### A crystal with the wanted density among crystals of two elements

Among 16 crystals of two elements, I look for one with a density of 6.94 g/cm³, within 0.30 g/cm³, calculating one candidate at a time with PBE in VASP.

The mean atomic mass is known for all candidates, as listed below.

```
candidate	structure	mean atomic mass (u)
AlH2	Pmmm	10
MoSe3	Fm-3m	83
AlNi2	Cmcm	48
Cd2S	P-1	86
BaH4	R-3m	28
NaHf2	I4/mmm	127
CaMg4	Pm-3m	27
KRu	CsCl type	70
Hg2Se	P-3m1	160
Cr2Cd	antifluorite	72
CsH	NiAs type	67
GaSb3	Pm-3n	109
B6N	Im-3m	11
BP2	P4/nmm	24
Li2O	P4/mmm	10
Sc3Ge	Cu3Au type	52
```

Earlier results for crystals of two elements show that those with a higher mean atomic mass mostly have a higher density, and I use that to guide the choice. My first calculation is for CsH and gives 3.34 g/cm³. Too low, so I move to a higher mean atomic mass. NaHf2 has 127 u and comes out at 8.35 g/cm³. The linear estimate from the last two results points to a mean atomic mass of about 110 u. GaSb3 is nearest among those left, with 109 u, and comes out at 6.83 g/cm³. This meets the target 6.94 g/cm³ within the tolerance, and the search ends with this crystal.